The question addressed here is the biaxial strain in the (10-10) plane needed for the mean nearest-neighbour distance of GaCuO2 (R-3m) to reach 1.898 Å within 0.001 Å. It is answered by PET-OMat-S+D3(BJ) calculations run in UPET. Calculations are available only at -0.5, 0, +0.5 and +1 %.

At 0 %, the starting point, the value is 1.894 Å. It is known that stretching a crystal usually moves its atoms apart. Given a result that is too low, the search continued with +1 %, which gave 1.905 Å.

A linear estimate from the last two runs places the target near +0.36 %. The closest setting that can be used is +0.5 %, and it yields 1.900 Å. Between 0 % and +0.5 % no further setting is available, and neither of their results lies within the tolerance of the target value. The target, 1.898 Å, would be reached at about +0.33 % on a straight line between them. The closest result is that of +0.5 %, 1.900 Å.